Which of 13 crystals that contain sulfur has a net spin moment per atom of 0.05 μB, within 0.01 μB? To find out, I calculated the net spin moment per atom with LDA in SIESTA 5.4.2 for one candidate after another. Before these calculations, the crystal structures were relaxed with PBE+D3(BJ). Each candidate's density of states near the Fermi level is known from earlier calculations and is given in the following table.

| candidate | structure | DOS within 0.2 eV of the Fermi level (states/eV per atom) |
|---|---|---|
| VPtSe3S | P3m1 | 0.41 |
| VReSeS3 | P3m1 | 0.96 |
| PtReSeS3 | P3m1 | 0.87 |
| V2TeSeS2 | P3m1 | 0.84 |
| VBiS4 | P-6m2 | 0.77 |
| ZrVSe3S | P3m1 | 0.38 |
| Ti2VSe4S2 | P3m1 | 0.41 |
| ReWTeS3 | P3m1 | 0.47 |
| TaReS4 | P-6m2 | 0.73 |
| Hf2VSe2S4 | Cm | 0.49 |
| TiReSe3S | P3m1 | 0.66 |
| ReMoSe2S2 | P-6m2 | 0.53 |
| VSnSe3S | P3m1 | 0.38 |

In my earlier results for crystals that contain sulfur, those with a higher density of states near the Fermi level mostly have a smaller net spin moment per atom. I used this to guide the choice, but only within crystals that contain sulfur.

1. For the first candidate, PtReSeS3, I obtained 0.00 μB.
2. Too low. I picked TaReS4 next, with a lower density of states near the Fermi level of 0.73 states/eV per atom, and obtained 0.00 μB.
3. The result was below the target, so the next run was ReMoSe2S2, with its lower density of states near the Fermi level of 0.53 states/eV per atom. It gave 0.05 μB.

With this result within the tolerance, the search is over after three runs, and this is the crystal I was after.